# Searching aluminium-doped crystals that contain tin for a target substitution energy

Among 9 aluminium-doped crystals that contain tin, I want one whose substitution energy is -1.33 eV, within 0.07 eV. I run r2SCAN in the unnamed plane-wave code, one candidate after another.

The change in volume per atom of every candidate is already known from earlier calculations. I list them here.

```
candidate   crystal structure                      defect  change in volume (%)
CdSnO3                    R-3  Al-doped, cell of 40 atoms                 -2.09
Ge3SnC4                    Pm  Al-doped, cell of 32 atoms                  0.16
Mo3Sn                   Pm-3n  Al-doped, cell of 32 atoms                 -1.02
Si2Ge2Sn                  R3m  Al-doped, cell of 30 atoms                  0.49
Si3Ge4Sn                   Cm  Al-doped, cell of 32 atoms                  0.52
Ni4CuAuSn2               R-3m  Al-doped, cell of 32 atoms                 -1.37
Si5GeSnC                   Cm  Al-doped, cell of 32 atoms                 -0.04
SiSn                       Cm  Al-doped, cell of 32 atoms                  0.26
MoSiSn                 P3_212  Al-doped, cell of 27 atoms                 -1.37
```

My choice follows earlier results for aluminium-doped crystals that contain tin, in which the substitution energy is mostly higher where the change in volume per atom is larger.

I begin with Al-doped Si2Ge2Sn and get a substitution energy of -0.18 eV. Too high. Moving to a smaller change in volume per atom, the next choice is Al-doped Mo3Sn (-1.02 %), which yields -1.32 eV. Al-doped Mo3Sn reaches -1.32 eV, close enough to -1.33 eV, after two runs.